Searching crystals of space group R3 for a wanted value of minimum direct gap

Out of 10 crystals of space group R3, the aim was to find one with a minimum direct gap of 0.7 eV, allowing 0.1 eV. Candidates were calculated one after another with LAK in VASP. We took the crystal structures as previously relaxed with PBE. The known mean atomic mass of each candidate is given below.

```
candidate   mean atomic mass (u)
Mg2TiGeO6                  26.51
Li2TaNbSe6                 76.16
LuAl2GaO6                  39.47
Zr3Si3N8                   33.57
TaNbH2O6                   37.19
Al3GaO6                    24.67
Li2TaNbS6                  48.01
Cd2WGeO6                   57.73
Li2TaNbO6                  38.37
Na2TaNbO6                  41.58
```

Among crystals of space group R3, earlier results showed that the minimum direct gap was mostly smaller where the mean atomic mass was higher. The search followed this trend. The first candidate was Na2TaNbO6, whose minimum direct gap came out as 3.3 eV. Since the last result was too high, a candidate with a higher mean atomic mass was taken. For Cd2WGeO6 (57.73 u), 1.7 eV was obtained. The last value exceeded the target, so Li2TaNbSe6, with its higher mean atomic mass of 76.16 u, was calculated next, giving 0.7 eV. With the value inside the tolerance around the target of 0.7 eV, this crystal was the answer, found after three runs.